The aim is to find the strain along [001] under uniaxial stress at which the band gap of Si11GeN16 (P1) reaches 4.41 eV, within 0.01 eV. This is determined from PBE+D3(BJ) calculations in CP2K 2026.2. The calculations use geometries relaxed earlier with r2SCAN. No runs can be made at settings other than -2, -1, 0, +1 and +2 %.

The search begins at 0 %, which gives 4.47 eV. The value is too high. A single run gives no direction, so a second run follows at −2 %, giving 4.58 eV. Fitting a straight line to the last two results puts the target near +1.1 %. The run is made at +1 %, the nearest available setting, giving 4.41 eV. The value falls inside the tolerance, which ends the search.

All runs are summarised below in order of execution.

```
strain (%)  band gap (eV)
0                    4.47
−2                   4.58
1                    4.41
```